Task: among 15 crystals of four elements, find one with a band gap of 2.82 eV ± 0.10 eV. Each candidate is calculated separately with PBEsol in CP2K. The calculations use structures relaxed previously with r2SCAN. The mean atomic mass of each candidate, known beforehand, is listed below.

\begin{tabular}{lr}
\hline
candidate & mean atomic mass (u) \\
\hline
SrCaLiPt (Cm) & 82 \\
ZrSi3Ge2N8 (C2) & 31 \\
ZrHfSnS6 (P3m1) & 65 \\
ZrPdTe2S2 (P2/m) & 86 \\
Sr3HfSnO7 (I4mm) & 56 \\
Sr2NbBiO6 (Amm2) & 57 \\
ZrHf2GeO8 (Cm) & 54 \\
Al7Co4NiPt2 (Pm) & 62 \\
InCuW2O8 (C2/c) & 56 \\
AlInCu2O4 (P-3m1) & 42 \\
LiWSbO6 (Imma) & 45 \\
BaTiAl2O6 (I-42m) & 34 \\
SrHfAl2O6 (R32) & 42 \\
NaLiTa2Se6 (Amm2) & 87 \\
HfNbAlN3 (P3m1) & 57 \\
\hline
\end{tabular}

Guide for the choice: in earlier results for crystals of four elements, the band gap was mostly smaller where the mean atomic mass was higher.

1. We start with ZrPdTe2S2 and obtain 0.00 eV.
2. The result is below the target. We move to a lower mean atomic mass and take ZrHf2GeO8 (54 u), which gives 3.57 eV.
3. A straight line through the last two results puts the target at a mean atomic mass of about 61 u. Nearest among the rest is Al7Co4NiPt2 (62 u), which gives 0.00 eV.
4. The value falls short of the target, so the next candidate has a lower mean atomic mass. Sr3HfSnO7, at 56 u, gives 2.89 eV.

The crystal fits the target 2.82 eV. The search is finished.